We want the share of Ga replaced by Al at which the volume per atom of Ga3InAs4 (Amm2) comes to 24.20 Å³, give or take 0.01 Å³, and we are finding it with PBEsol in GPAW. Runs are only possible at 0, 16.7, 50, 83.3 and 100 %.

At 16.7 %, the starting point, the result is 24.23 Å³.

Too high so far. To see which way the value moves, we ran a second point at 50 % and got 24.20 Å³. That is within the tolerance, so the search ends here after two runs.